We calculate the ionisation energy of 9 single layers that contain bromine one by one with LDA in CP2K until one reaches 6.91 eV within 0.05 eV.

The table below collects the band gap of every candidate from earlier calculations.

| candidate | band gap (eV) |
|---|---|
| InBr3 | 3.0 |
| SbBrO | 1.6 |
| CrBr3 | 1.4 |
| BiBrO | 2.2 |
| CrGaS2Br2 | 0.3 |
| YBrO | 4.7 |
| CdBr2 | 3.3 |
| ZnHgBr4 | 2.1 |
| ZnCdBr4 | 3.4 |

The choice follows a trend from earlier results for single layers that contain bromine: where the band gap is larger, the ionisation energy is mostly higher as well.

1. We begin with CdBr2, which gives 7.43 eV.
2. The value exceeds the target, so we move to ZnHgBr4, whose band gap of 2.1 eV is smaller. It gives 6.88 eV.

This crystal meets the target of 6.91 eV, and the search stops.